Screening of crystals of three elements for a target refractive index

Question: which of 10 crystals of three elements has a refractive index of 2.136, within 0.030? The refractive index is calculated with r2SCAN+D4 in the unnamed code, one candidate at a time. Earlier calculations give the following values of the band gap for the candidates.

```json
[
  {"candidate": "Li4HN", "structure": "I4_1/a", "band gap (eV)": 2.5},
  {"candidate": "Ca2ZnO3", "structure": "P-3m1", "band gap (eV)": 3.8},
  {"candidate": "LaInO3", "structure": "R-3c", "band gap (eV)": 3.7},
  {"candidate": "Zn3CdS4", "structure": "P-43m", "band gap (eV)": 2.3},
  {"candidate": "SrCa2O3", "structure": "Immm", "band gap (eV)": 3.4},
  {"candidate": "Ca2MgO3", "structure": "P-3m1", "band gap (eV)": 4.6},
  {"candidate": "RbZnF3", "structure": "cubic perovskite", "band gap (eV)": 4.7},
  {"candidate": "K4Br3Cl", "structure": "Im-3m", "band gap (eV)": 5.0},
  {"candidate": "SrCaO2", "structure": "P4/mmm", "band gap (eV)": 3.9},
  {"candidate": "Al4AsP3", "structure": "Amm2", "band gap (eV)": 1.7}
]
```

Among crystals of three elements, a larger band gap mostly goes with a lower refractive index, according to earlier results. The choice of the next candidate follows this trend.

SrCaO2 is taken first. Result: 1.880. Below target, so the next choice is SrCa2O3, with a smaller band gap of 3.4 eV. It yields 1.879. For SrCa2O3 the value departs from the target despite its band gap. Factors other than band gap play a role, and the search goes on. Since the result falls short of the target, the search turns to Li4HN, whose band gap is smaller, at 2.5 eV. Its result is 2.146. This meets the target within the tolerance, and the search among the crystals ends here.